This part of the data set records a search for the pressure that brings the Drude plasma energy of TiN (rock salt) to 7.969 eV, to within 0.007 eV, using calculations with r2SCAN in the unnamed plane-wave code. The settings available for runs are 0, 1.5, 3, 4.5 and 6 GPa, and each run uses exactly one of them.

The initial run is made at 1.5 GPa and gives 7.897 eV. Being too low, this first value calls for a second run to find the direction. At 0 GPa the result is 7.862 eV. A straight line through the last two runs reaches the target at about 4.6 GPa. The nearest available setting is 4.5 GPa, and the run there gives 7.966 eV. This is within the tolerance of the target, so the search ended here after three runs.

The table below lists every run described above in the order in which it was carried out.

| pressure (GPa) | Drude plasma energy (eV) |
|---|---|
| 1.5 | 7.897 |
| 0 | 7.862 |
| 4.5 | 7.966 |